This memo records a search for the strain along [001] under uniaxial stress at which NiSi2 (fluorite) reaches a maximum zone-centre phonon frequency without LO shift of 359 cm⁻¹, give or take 2 cm⁻¹. All runs use LDA in GPAW. Only the following settings can be run: -2.4, -1.6, -0.8 and 0 %.

My first setting was -0.8 %, which gives 344 cm⁻¹. That is too low, and one run does not tell me which direction to go, so I tried -1.6 % next. It gives 354 cm⁻¹.

Closer, but still short of the target. Going further, to -2.4 %, gives 365 cm⁻¹. Conclusion: no available setting gives 359 cm⁻¹ within tolerance. The results for -2.4 % and -1.6 %, which sit next to each other, fall on either side of it. -1.6 % comes closest with 354 cm⁻¹. Interpolating linearly between the two, I expect the target at about -1.96 %.